Using the chgnet package with CHGNet 0.3.0+D3(BJ), we locate the biaxial strain in the (0001) plane at which W3MoSe6S2 (P3m1) reaches a strain normal to the plane of 0.7 % to within 0.1 %. The available settings are limited to -1.6, -0.8, +0.8 and +1.6 %.

At +0.8 %, the first calculation yields -0.9 %. So far the result is too low. From physics, a crystal that is stretched in a plane usually gets thinner across it. This points to -1.6 %, and the run gives 1.3 %. The last two runs define a straight line that meets the target at about -0.95 %. We therefore calculate at -0.8 %, the nearest option, which gives 0.7 %. This lies within the tolerance of the target, and the search ends here.